Which of the crystals that contain sulfur has the wanted transverse speed of sound

We look for a transverse speed of sound of 2.968 km/s, within 0.060 km/s, among 14 crystals that contain sulfur. Each candidate gets its own PBEsol calculation in Quantum ESPRESSO 7.5.

For each candidate, the volume per atom is known from earlier calculations. The table shows these values.

```
candidate   structure  volume per atom (Å³)
KInS2            R-3m                 23.51
Sn4TeSe2S        Pmmm                 26.65
Ca3MgS4         Pm-3m                 21.25
Hg4Se3S         P-4m2                 28.03
Zn5TeSe2S2      I-4m2                 22.04
YInS2             R3m                 24.60
CdHgSeS          P3m1                 26.83
Hg4Te3S         P-43m                 32.28
AlAgS2           P3m1                 17.88
Na3YIn2S6        C2/m                 21.25
Sc2TeS2          Immm                 24.06
GeS               R3m                 19.30
MgCdHgS3         P3m1                 24.24
AlPS4             I-4                 21.82
```

For crystals that contain sulfur, volume per atom and transverse speed of sound mostly move in opposite directions in earlier results. A larger volume per atom thus points to a lower transverse speed of sound. This rule is limited to crystals that contain sulfur. The first candidate is Sc2TeS2. Its transverse speed of sound comes out at 2.888 km/s. Since the result is too low, the next choice is KInS2, with a smaller volume per atom of 23.51 Å³. The calculation gives 2.588 km/s. Contrary to the rule of thumb, KInS2 moved the result away from the target. The volume per atom does not account for everything. More candidates follow. Since the result is too low, the next choice is AlPS4, with a smaller volume per atom of 21.82 Å³. The calculation gives 2.638 km/s. Too low. Next comes GeS, whose volume per atom is smaller at 19.30 Å³. Its result is 2.934 km/s. The result matches the target within the tolerance. The search ends with this crystal after four runs.